### Search among crystals of space group Cm for a given volume per atom

This entry records a search among 11 crystals of space group Cm for one with a volume per atom of 11.4 Å³, to within 0.7 Å³. Candidates are calculated one after another using PBEsol in VASP 6.6.1. The mean atomic mass of each candidate, known beforehand, is given in the table below.

```
candidate	mean atomic mass (u)
AlB3P2N2	18.7
Y2HfTiO7	46.9
Ni8Si5Ge3	51.7
MgTaVO6	39.1
In6SbAs3P2	91.4
Cd3Hg2Te4S	128.1
SiSnC	52.9
Ta3NbN4O4	63.0
In6PN5	65.8
Mg2ZnCd2HgO6	52.9
Ge2Bi2Te3SeS	117.5
```

Previous results for crystals of space group Cm point to a common tendency, namely that a higher mean atomic mass mostly accompanies a larger volume per atom. This informs the choice.

The first calculation, for SiSnC, yielded 16.6 Å³. The result exceeds the target. The next candidate is therefore MgTaVO6, whose mean atomic mass is lower at 39.1 u. Its result was 11.6 Å³. This identifies the crystal in question, and no further candidates were examined.